The question is which of 8 crystals of space group C2/m has an effective hole mass of 1.52 mₑ, within 0.03 mₑ. I calculate the effective hole mass for one candidate at a time with r2SCAN in the unnamed plane-wave code. For the structures, I used those obtained earlier by relaxation with PBE. The table below lists the band gap of each candidate, taken from earlier calculations.

```json
[
  {"candidate": "Sc7GaN8", "band gap (eV)": 0.6},
  {"candidate": "KHf2BiO6", "band gap (eV)": 3.4},
  {"candidate": "LaLuSc2Al4O12", "band gap (eV)": 4.2},
  {"candidate": "Sc3In2N5", "band gap (eV)": 2.0},
  {"candidate": "Sc7InN8", "band gap (eV)": 0.7},
  {"candidate": "YAlN2", "band gap (eV)": 2.3},
  {"candidate": "Sc7AlN8", "band gap (eV)": 0.5},
  {"candidate": "Sc3Ga2N5", "band gap (eV)": 1.6}
]
```

Guide for the search: among crystals of space group C2/m, earlier results show that a larger band gap mostly comes with a larger effective hole mass.

The first candidate is Sc7GaN8, which gives 0.42 mₑ. The value is below the target. I move to LaLuSc2Al4O12, whose band gap is larger (4.2 eV), and obtain 1.54 mₑ. With this crystal the target is met, and I end the search after two runs.